We look among 17 crystals that contain lead for one with a minimum direct gap of 4.942 eV, within 0.100 eV. The minimum direct gap is calculated for one candidate at a time, with WC in Elk. Before these calculations, all structures had been relaxed with PBEsol. Below, each candidate appears with its known mean atomic mass.

\begin{tabular}{lrr}
\hline
candidate & structure & mean atomic mass (u) \\
\hline
PbTiO3 & cubic perovskite & 60.6 \\
CsPbF3 & cubic perovskite & 79.4 \\
HfPbO3 & cubic perovskite & 86.7 \\
ZnPbSe2 & P3m1 & 107.6 \\
TiSnPb2O6 & I4/m & 67.7 \\
PbTiO3 & Amm2 & 60.6 \\
PbS & rock salt & 119.6 \\
CsPbI3 & cubic perovskite & 144.2 \\
BaZr2PbO6 & Amm2 & 62.3 \\
CaPbF4 & R-3m & 53.9 \\
GaPb2SbO6 & P4/mmm & 70.2 \\
PbSe & rock salt & 143.1 \\
HgPbSeS & R3m & 129.7 \\
Ge2PbTe2Se & P3m1 & 114.4 \\
HfNiPb & half-Heusler & 148.1 \\
Pb3TeSeS & P3m1 & 143.4 \\
NaPbI3 & cubic perovskite & 122.2 \\
\hline
\end{tabular}

Earlier results for crystals that contain lead show that a higher mean atomic mass mostly goes with a smaller minimum direct gap. This guides the choice. The search begins with Ge2PbTe2Se, which gives 0.473 eV. Since the value is too low, we try CaPbF4. Its mean atomic mass of 53.9 u is lower. The result is 4.889 eV. This crystal is the one sought, and the search stops.